### Finding the biaxial strain in the (001) plane that gives Sb6Te4Se3S2 (Cm) the right strain normal to the plane

Calculations with PBE+D3(BJ) in VASP are used to track down the biaxial strain in the (001) plane at which the strain normal to the plane of Sb6Te4Se3S2 (Cm) comes to -0.9 %, allowing a margin of 0.1 %. Because runs can only be performed at -2, -1, +1 and +2 %, the question comes down to choosing among these settings.

To begin with, a run at -2 % gives 1.1 %.
So far the result is too high. Physics offers a guide here: a crystal that is stretched in a plane usually gets thinner across it. Following that hint, the next run uses -1 % and yields 0.5 %.
On a linear estimate, the target lies at about +1.3 %. The nearest setting that can be used is +1 %, and it gives -0.5 %.
Fitting a straight line to the last two points puts the target near +1.8 %. At +2 %, the nearest setting available, the result is -0.9 %.
The result sits close enough to the target to count as a hit, and the search finishes after four runs.